**A crystal with a chosen mean nearest-neighbour distance among crystals of space group C2**

Task: among 12 crystals of space group C2, find one with a mean nearest-neighbour distance of 2.263 Å, within 0.030 Å. Method: PBE. Program: VASP 6.6.1. One candidate per run.

Known mean atomic mass of the candidates:

| candidate | mean atomic mass (u) |
|---|---|
| TiNbSi2Ge2 | 57.03 |
| Li4NbSbO6 | 28.20 |
| Al3InAg4Te8 | 103.00 |
| CdSi2SnO7 | 36.30 |
| HfNbSi2Ge2 | 78.80 |
| ZrNbSi2Ge2 | 64.26 |
| Al2Ga4As3P2N | 52.80 |
| GaHgTeSe | 119.22 |
| YScAl3GaN6 | 30.71 |
| TaNb5Al4Mo6 | 83.07 |
| Ga6AsP5 | 54.01 |
| MgSc6HfO12 | 33.23 |

For crystals of space group C2, earlier results link mean atomic mass and mean nearest-neighbour distance. A higher mean atomic mass mostly comes with a larger mean nearest-neighbour distance. The choice below follows this. The search starts with Ga6AsP5. Result: 2.390 Å. The result is too high. Next is a crystal with a lower mean atomic mass: MgSc6HfO12, with 33.23 u. It gives 1.995 Å. A straight line through the last two results puts the target at a mean atomic mass of about 47.33 u. Closest among those left is Al2Ga4As3P2N (52.80 u), which gives 2.244 Å. The result is within the tolerance. This crystal is the answer. The search took three runs.